**Screening films that contain nitrogen for a wanted minimum direct gap**

Goal: find, among 11 films that contain nitrogen, a crystal whose minimum direct gap is 0.753 eV give or take 0.070 eV. Method: PBEsol, code: unnamed code, one crystal per run. The following table collects the mean nearest-neighbour distance of the candidates from earlier calculations.

| candidate | crystal structure | film | mean nearest-neighbour distance (Å) |
|---|---|---|---|
| ScInN2(10-10) | R-3m | 3.8 Å | 2.1229 |
| YScInN3(110) | I4mm | 4.7 Å | 2.2058 |
| La2SeNF(110) | C2/m | 15.1 Å | 2.4448 |
| AlGa3In2N6(10-10) | P31m | 14.8 Å | 1.9360 |
| Si2N2O(010) | Cmc2_1 | 5.5 Å | 1.6344 |
| Y2ScGaN4(010) | Cm | 6.5 Å | 2.0120 |
| Al3GaP2N2(11-20) | P3m1 | 5.2 Å | 2.0315 |
| YScN2(010) | C2/m | 5.0 Å | 2.1517 |
| Sc3In2N5(110) | C2/m | 9.1 Å | 2.1113 |
| Sc3InN4(11-20) | R-3m | 6.4 Å | 2.0839 |
| ScAlGaN3(11-20) | P3m1 | 6.4 Å | 1.8873 |

A useful guide for films that contain nitrogen: in earlier results, a larger mean nearest-neighbour distance mostly came with a smaller minimum direct gap. We choose candidates with this in mind. We start with Y2ScGaN4(010), which gives 1.183 eV. To bring the value down we choose a larger mean nearest-neighbour distance: ScInN2(10-10) has 2.1229 Å and gives 0.439 eV. Drawing a straight line through the last two points, we expect the target near a mean nearest-neighbour distance of 2.0761 Å. So we take Sc3InN4(11-20) (2.0839 Å) and get 1.080 eV. That is too high, so next we take a crystal with a larger mean nearest-neighbour distance: Sc3In2N5(110), whose mean nearest-neighbour distance is 2.1113 Å. It gives 0.744 eV. That is within the tolerance, so this is the crystal we were looking for.